## NaLaHfSnO6 (I-4): adjusting strain along [110] under uniaxial stress to reach a chosen minimum direct gap

We look for the strain along [110] under uniaxial stress that gives NaLaHfSnO6 (I-4) a minimum direct gap of 7.00 eV, to within 0.01 eV, using PBE0@PBE in GPAW. The structures come from an earlier relaxation with r2SCAN, a different method from the one used here. We can run the calculations only at -1.6, -0.8, 0, +0.8 and +1.6 %.

Starting point 0 %. Result: 6.97 eV. That is too low, and one run does not show which way to go. A second run at -1.6 % gives 7.03 eV. A straight line through the last two runs reaches the target at about -0.80 %. The nearest available setting is -0.8 %, and it gives 7.01 eV. This is within the tolerance, so the search stops here.